The aim was to find the biaxial strain in the (10-10) plane that brings the density of Y2O3 (P-3m1) to 5.33 g/cm³, within 0.01 g/cm³. The calculations used CHGNet 0.3.0 in the chgnet package. The accessible settings are restricted to -2, -1, 0, +1 and +2 %.

At 0 %, the first calculation gave 5.40 g/cm³.

So far the result is too high. It is known that stretching a crystal usually lowers its density. The search therefore moves to +2 %. There the value is 5.33 g/cm³.

This lies within the tolerance of the target value. No further runs are needed.